# Determination of the pressure at which HfNb2N3 (P2/m) reaches a target lattice parameter c

This search determines the pressure that brings the lattice parameter c of HfNb2N3 (P2/m) to 7.6269 Å, within 0.0060 Å. Calculations use WC and are performed in SIESTA. Runs are available only at the following settings: 0, 5, 10 and 15 GPa.

At 0 GPa, the calculated value is 7.6681 Å.
The current result is too high. It is known that pressure usually shortens the lattice parameters. Accordingly, 5 GPa is chosen next. Result: 7.6292 Å.
The result agrees with the target of 7.6269 Å within the tolerance. The search is complete after two runs.